### Reaching a target volume per atom in Co9Cu5 (P3m1) by varying the biaxial strain in the (0001) plane

The task is to find the biaxial strain in the (0001) plane that brings the volume per atom of Co9Cu5 (P3m1) to 10.386 Å³, within 0.020 Å³. Each run is a PBEsol calculation in the unnamed plane-wave code. Only the settings -2.4, -1.6, -0.8 and 0 % are open to us.

The starting point is 0 %. There the value is 10.722 Å³.

At this point the value is too high. A known fact helps here: stretching a crystal usually gives it more volume. It points the search toward -0.8 %. The value for -0.8 % is 10.605 Å³.

A linear estimate from the last two runs points to about -2.30 %. The closest setting we can use is -2.4 %. The result there is 10.374 Å³.

This falls within the tolerance. No further runs are needed.